The minimum direct gap of Ta2Cd2O7 (Fd-3m) is to be brought to 2.53 eV (tolerance 0.02 eV) by varying the biaxial strain in the (110) plane. Each run uses PBE in CP2K. All structures had been relaxed with PBEsol prior to the calculations. Only the following settings are open for runs: 0, +1.5, +3 and +4.5 %.

Run 1, at 0 %, gives 2.65 eV.
The starting setting was the end of the available range, and its value was too high. The search can move in one direction only. Next: +3 %, giving 2.39 eV.
From a linear estimate through the last two points, the target lies at about +1.4 %. The nearest setting available is +1.5 %, which gives 2.52 eV.
The target was 2.53 eV, and this result is within tolerance. Done.